A crystal with a degree of spin polarisation near the Fermi level of 60.28 %, within 3.00 %, was sought among 12 crystals that contain iron. The degree of spin polarisation near the Fermi level was calculated for one candidate after another with r2SCAN in the unnamed code.

The following table lists the mean atomic mass of each candidate, as already known:

```
candidate   structure  mean atomic mass (u)
FeNi4Pd2Pt       P4mm                 87.32
Fe3As        P6_3/mmc                 60.61
FeRu2Sn       Heusler                 94.17
Sr2TiFeO6       Fm-3m                 37.49
Fe2RuSn         F-43m                 82.87
KTi2FeO6       P4/mmm                 28.67
Fe2NiSn         F-43m                 72.27
Fe3Ni2           C2/m                 56.98
BaYFe2O5       P4/mmm                 46.44
Fe5Co4Ni       P4/mmm                 57.36
Mn3Fe3Sn2       P-6m2                 71.22
FePd           P4/mmm                 81.13
```

Among crystals that contain iron, earlier results indicate that the degree of spin polarisation near the Fermi level is mostly lower where the mean atomic mass is higher. This served as a guide in the search.

The first candidate taken was FeRu2Sn, and its degree of spin polarisation near the Fermi level came out as 19.44 %.

To bring the result up, Fe3As was taken next, as its mean atomic mass of 60.61 u is lower. It gave 30.34 %.

Too low, so the search moved to a lower mean atomic mass, choosing BaYFe2O5 at 46.44 u. It gave 58.25 %.

This lies within the tolerance, and the search was stopped after three runs, with this crystal as the result.